This problem asks for the biaxial strain in the (001) plane that brings the mean nearest-neighbour distance of Cr2CuS4 (I4_1/amd) to 2.3160 Å, within 0.0010 Å. Each run is a SevenNet-0 calculation in SevenNet 0.13.0. A run may be performed at each of the settings -2, -1, 0, +1 and +2 %, but at no other setting.

Starting at 0 %, the calculation gives 2.3034 Å. The result so far is too low, and since stretching a crystal usually moves its atoms apart, the setting +1 % is the appropriate next step. It gives 2.3090 Å. Drawing a straight line through the last two points puts the target near +2.2 %. The next run is therefore made at +2 %, the nearest available setting, and gives 2.3155 Å. This is within the tolerance, and the search ends here.

For reference, all runs are collected in the following table in the sequence in which they were made.

```
strain (%)  mean nearest-neighbour distance (Å)
0                                        2.3034
1                                        2.3090
2                                        2.3155
```